Using the unnamed code with r2SCAN, we search for the biaxial strain in the plane normal to [001] at which the volume per atom of Sn (diamond) equals 36.14 Å³ within 0.06 Å³. The set of available settings is limited to 0, +0.5, +1, +1.5, +2, +2.5 and +3 %.

Starting at 0 %, we obtain 35.39 Å³. At this stage the value is too low. We know that stretching a crystal usually gives it more volume, so we move to +1.5 % and obtain 35.95 Å³. A straight line through the last two runs reaches the target at about +2.01 %. The nearest available setting is +2 %, which gives 36.13 Å³. The target of 36.14 Å³ is met within the tolerance, and the search ends here.